### Search over pressure for a target lattice parameter a of Ta (bcc)

A search was made for the pressure that brought the lattice parameter a of Ta (bcc) to 3.3028 Å, within 0.0010 Å, using calculations with MACE-MPA-0 in MACE. Only the settings 0, 1.5, 3 and 4.5 GPa were accessible to the calculations.

A first calculation was carried out at 0 GPa and gave 3.3186 Å. The current value was too high, and because pressure usually shortens the lattice parameters, the search turned to the side this implied. At 1.5 GPa the result was 3.3107 Å. The last two results, joined by a straight line, pointed to roughly 3.0 GPa. Since 3 GPa was the nearest available setting, the run was made there, giving 3.3032 Å. The value was within the tolerance, so the search concluded after three runs.